We look for the biaxial strain in the (0001) plane at which the density of ZnHg4Se5 (R3m) reaches 7.87 g/cm³ within 0.01 g/cm³, and answer this with Stillinger-Weber calculations in LAMMPS. Calculations are possible at -1, -0.5, 0, +0.5 and +1 % and at no intermediate or further settings.

Our first run uses +0.5 % and returns 7.75 g/cm³. The value so far is too low. Since stretching a crystal usually lowers its density, the next run moves to 0 %, which gives 7.79 g/cm³. A straight line through the two latest results crosses the target near -1.00 %. We therefore calculate at -1 %, the nearest setting, and get 7.87 g/cm³. The value falls within the tolerance, and the search concludes here.